The aim is to identify, among 9 crystals that contain lanthanum, one whose density of states near the Fermi level equals 0.59 states/eV per atom within 0.02 states/eV per atom. Each candidate is calculated separately in VASP 6.6.1 using r2SCAN. The structural parameters on which these values rest were obtained in an earlier relaxation with PBE. The values of the mean atomic mass, known beforehand for all candidates, are given in the table below.

```
candidate,structure,mean atomic mass (u)
La2AlCu,P4/mmm,92
LaNdCuO4,I4mm,59
La2Pd3IrGe4,P4mm,108
La2CoSnO6,Fm-3m,55
LaPd5,P6/mmm,112
LaTiAl2O6,P4/mmm,34
La2MnAlO6,R-3,46
LaYTi2O6,P4/mmm,42
LaOs3Pb2,P6/mmm,187
```

In earlier results for crystals that contain lanthanum, those with a higher mean atomic mass have, for the most part, a higher density of states near the Fermi level. The selection of candidates takes this into account.

LaTiAl2O6 is taken as the starting candidate, and its density of states near the Fermi level is found to be 0.14 states/eV per atom. This lies below the target. With its higher mean atomic mass of 112 u, LaPd5 is calculated next and gives 0.83 states/eV per atom. The straight line defined by the last two results meets the target at a mean atomic mass of approximately 85 u. The next calculation is therefore for La2AlCu, whose mean atomic mass of 92 u is the closest available, and it gives 0.78 states/eV per atom. With the value too high, La2CoSnO6 is chosen next for its lower mean atomic mass of 55 u. The calculation returns 0.60 states/eV per atom. The deviation from the target is within the tolerance, which identifies this crystal as the one sought.